We have 11 crystals of space group R3m and want one whose band gap is 0.551 eV, give or take 0.100 eV. The band gap is calculated with rSCAN in GPAW, one candidate at a time.

The table below collects the mean nearest-neighbour distance of each candidate, taken from earlier calculations.

```
candidate,mean nearest-neighbour distance (Å)
GaBP2,2.08
AlBN2,1.64
ScBN2,1.70
KNbSe3,2.63
InBN2,1.70
Al2AsP,2.39
AgNO3,1.53
KNbS3,2.49
In2AsP,2.58
KNbO3,2.04
GeTe,2.81
```

In earlier results for crystals of space group R3m, those with a larger mean nearest-neighbour distance have tended to show a smaller band gap, and we use that to choose the next candidate.

The first candidate is InBN2, and it gives 1.209 eV.

Too high. Going to a larger mean nearest-neighbour distance, we tried KNbO3 (2.04 Å) and got 2.991 eV.

The rule of thumb did not hold for KNbO3, whose result is further from the target. Other factors besides the mean nearest-neighbour distance play a part, so we keep going. To bring the value down to the target, we chose a crystal with a larger mean nearest-neighbour distance, namely GeTe at 2.81 Å. The result is 0.602 eV.

So this is the crystal we were looking for, and the search ends after three runs.